### Searching sheets that contain indium for a given electron affinity

We search 9 sheets that contain indium for an electron affinity of 4.57 eV, allowing 0.10 eV. The candidates are calculated one after another with PBE, using GPAW. The band gap of the candidates, from earlier calculations, is as follows.

| candidate | band gap (eV) |
|---|---|
| TaInP2Br2 | 0.434 |
| In3Se2S | 1.472 |
| Ga7InSe5S3 | 1.773 |
| InCl | 2.764 |
| Ga2In4Se3S3 | 1.513 |
| GaIn3Te2SeS | 1.315 |
| InBr | 2.396 |
| In2S3 | 1.112 |
| AlInCdTe4 | 0.194 |

The choice is guided by earlier results for sheets that contain indium, in which a larger band gap mostly comes with a smaller electron affinity. For the first candidate, TaInP2Br2, the calculation gives 5.36 eV. The result is above the target. We therefore turn to a crystal with a larger band gap, namely In2S3 (1.112 eV), and obtain 5.76 eV. For In2S3, the value went the wrong way, contrary to the rule of thumb. The band gap clearly does not decide everything, and we go on. To bring the value down, we pick a crystal whose band gap is larger: Ga7InSe5S3, at 1.773 eV. The result is 4.17 eV. From a straight line through the two latest results, we expect the target near a band gap of 1.607 eV. The nearest remaining candidate is Ga2In4Se3S3, with 1.513 eV, which gives 4.54 eV. This is the crystal we were looking for, so the search ends here.